We seek the biaxial strain in the (0001) plane at which the band gap of LuAl2BiO6 (R3) equals 4.166 eV to within 0.020 eV. The calculations use mBJ as implemented in VASP 6.6.1. Relaxation of the crystal structures had been carried out earlier, with PBE. Runs are limited to -2.4, -1.2, 0, +1.2 and +2.4 %, and no intermediate settings are available.

Starting at 0 %, we obtain 3.992 eV.

This is too low, and a single run does not show which way to go, so a second run is made at −1.2 %. It gives 4.077 eV.

A straight line through the last two runs reaches the target at about −2.5 %. The nearest available setting is −2.4 %, which gives 4.153 eV.

This lies within the tolerance, and the search is complete after three runs in total.